Target: a density of 3.840 g/cm³ for B2AsP (P-4m2), within 0.060 g/cm³. I vary the share of B replaced by Al and calculate with PBEsol, using the unnamed plane-wave code. Only 0, 25, 75 and 100 % can be computed, so I stay with those.

I begin with 0 % and get 4.233 g/cm³. Since the first run sat at an extreme setting and gave too high a value, only one direction is left to search. The next run used 75 %. It gave 3.313 g/cm³.

A linear estimate gives about 32 %. I take 25 %, the nearest setting, and get 3.864 g/cm³. This is close enough to 3.840 g/cm³. The search ends after three runs.